Tuning the density of GeSe (Pnma) by share of Se replaced by S

We searched for the share of Se replaced by S that brought the density of GeSe (Pnma) to 4.53 g/cm³, to within 0.06 g/cm³, using rVV10 calculations in the unnamed code. Only a fixed set of settings was available for the simulations: 0, 25, 50, 75 and 100 %.

The search began at 100 %, which gave 3.92 g/cm³.

The first run had used the setting at one end of the range, and its value came out too low. That left only settings on one side, so the next run used 50 %, which gave 4.50 g/cm³.

This result fell within the tolerance, so no further runs were needed. In all, the search took two runs.